### Adjustment of biaxial strain in the (001) plane to set the minimum direct gap of LaCuSeO (P4/nmm)

Sought: the biaxial strain in the (001) plane that gives LaCuSeO (P4/nmm) a minimum direct gap of 1.431 eV ± 0.008 eV. Method: WC. Program: FLEUR MaX-R8.1. Lattice parameters and atomic positions come from an earlier relaxation with PBE. Calculations are available only at -2, -1, 0, +1 and +2 %.

At 0 %, the calculation yields 1.393 eV.

Too low, and with a single point the direction is undetermined. A second run at +2 % yields 1.313 eV.

The straight line through the previous two results meets the target at roughly −1.0 %, so the next run is at −1 %, the closest setting available. It gives 1.435 eV.

This meets the target within the tolerance. No further runs were made.